To find the pressure giving Lu3YNi4Sb4 (P-43m) a mean nearest-neighbour distance of 2.6566 Å (tolerance 0.0040 Å), a series of PBEsol calculations was carried out in the unnamed code. Calculations are available only at 0, 3, 6, 9 and 12 GPa.

The search begins at 0 GPa, which gives 2.6786 Å. At this stage the result is too high. It is known that pressure usually brings the atoms closer together, so the search moved to 3 GPa, which gave 2.6552 Å.

This meets the target within the tolerance, so the search is complete after two runs. By interpolation, a value of exactly 2.6566 Å corresponds to about 2.82 GPa.